The question was which of 10 crystals of the CdI2 type had a minimum optical phonon frequency of 149 cm⁻¹, within 6 cm⁻¹. The minimum optical phonon frequency was calculated with PBE+D3(BJ) in GPAW, one candidate at a time.

The table below lists the mean nearest-neighbour distance of the candidates, taken from earlier calculations.

```
candidate  mean nearest-neighbour distance (Å)
SnSe2                                   2.7267
Al2Sn                                   2.8771
MgBr2                                   2.6720
NbS2                                    2.4668
IrTe2                                   2.6500
PtS2                                    2.3961
VS2                                     2.3373
TaSe2                                   2.5952
SnS2                                    2.5798
NbTe2                                   2.7816
```

Earlier results for crystals of the CdI2 type had shown that those with a larger mean nearest-neighbour distance mostly had a lower minimum optical phonon frequency, and this guided the choice.

The first candidate was NbS2, whose minimum optical phonon frequency came out at 235 cm⁻¹. The value lay above the target. The next candidate therefore had a larger mean nearest-neighbour distance: IrTe2, with 2.6500 Å, which gave 124 cm⁻¹. A straight line through the last two results put the target at a mean nearest-neighbour distance of about 2.6087 Å. Of the candidates left, TaSe2 came nearest, at 2.5952 Å, and it gave 157 cm⁻¹. The search ended without a match. Taken together with the rule that had guided it, the results indicated that the desired crystal would have its mean nearest-neighbour distance between 2.5952 Å and 2.6500 Å, yet none of the candidates still untried fell within that range. The nearest value obtained was that of TaSe2, at 157 cm⁻¹.